### Finding the pressure that gives Ca4BiAs (I4mm) a chosen change in volume per atom

At which pressure does the change in volume per atom of Ca4BiAs (I4mm) come to −4.7 %, within 0.2 %? We determine this with PBEsol in VASP 6.6.1. Calculations are possible at 0.5, 1, 1.5 and 2 GPa and at no intermediate or further settings.

A first calculation at 1.5 GPa gives −3.7 %.

The value is too high. With only one run we cannot tell the direction, so we try 2 GPa as well and obtain −4.8 %.

With this value inside the tolerance, no further run is needed.